The aim is to find the biaxial strain in its plane at which the electron affinity of WMoTe4 (single layer) reaches 3.946 eV, to within 0.020 eV. Calculations with r2SCAN in the unnamed code are used for this. Calculations are restricted to -1.6, -0.8, 0, +0.8 and +1.6 %, with no values in between.

A first run at 0 % yields 3.840 eV. This is too low, and one run does not show which way to move, so a second run is made at -0.8 %. It gives 3.733 eV.

A linear estimate from the last two runs puts the target near +0.79 %. The closest setting available, +0.8 %, gives 3.947 eV. The result is close enough to the target, and no further runs are needed.